We seek the share of Si replaced by Ge at which the Debye temperature of Si3Sn (Fmm2) comes to 248.60 K, within 6.00 K. Each run is a calculation with PBEsol in the unnamed code. The settings open to calculation are 0, 33.3, 66.7 and 100 %.

Starting at 0 %, we obtain 366.28 K. With the first run at the edge of the range and its value too high, one side of the range is closed. The next run is at 33.3 %. Its value is 317.64 K. By a linear estimate, the target lies at about 81 %. The closest setting we can use is 66.7 %, which gives 282.35 K. A straight line through the last two runs reaches the target at about 99 %. The nearest available setting is 100 %, and it gives 252.41 K. The result falls within the tolerance around the target. The search is complete after four runs.